Finding the thickness of a film with (11-20) faces that gives KBrO3 (R3m) a wanted minimum direct gap

Question: what thickness of a film with (11-20) faces gives KBrO3 (R3m) a minimum direct gap of 4.56 eV, within 0.02 eV? Runs at several settings with r2SCAN in VASP 6.6.1 answer it. Only the following settings can be run: 8.9, 11.8, 14.8 and 17.8 Å.

We start at 8.9 Å and obtain 4.76 eV.

First run: extreme setting, value too high. Only the settings on one side remain, so 11.8 Å comes next. Result: 4.55 eV.

Since this lies within the tolerance, the setting is accepted and the search ends.